**Which biaxial strain in the (11-20) plane gives Mg3HgSe2S2 (P3m1) the wanted band gap**

Using VASP 6.6.1 with r2SCAN, we vary the biaxial strain in the (11-20) plane for Mg3HgSe2S2 (P3m1) until its band gap comes to 1.52 eV, within 0.01 eV. Calculations can be done at -3, -2, -1 and 0 % only, which sets the resolution of the answer.

At 0 %, the first result is 1.54 eV. Run one was made at the edge of the available settings. Its value was too high, which leaves settings on one side only. Setting −2 % comes next and gives 1.49 eV.

A linear estimate from the last two runs puts the target near −0.8 %. We run at −1 %, the closest available setting, and obtain 1.52 eV. This is within the tolerance, so the search stops here.